For BaMgTe2O7 (Ama2), the strain along [100] under uniaxial stress giving a transverse strain of 0.455 % within 0.090 % is located with PBE calculations in GPAW. Runs are restricted to -3, -1.5, +1.5 and +3 %, and no other settings can be used.

The first run, at +3 %, gives −0.893 %. It is known that a crystal that is stretched in one direction usually shrinks across it. With the current value too low, +1.5 % was therefore chosen next, and −0.452 % was obtained.

A linear estimate from the last two runs puts the target near −1.6 %. At −1.5 %, the closest setting available, 0.468 % is obtained. This is within the tolerance, and the search ends.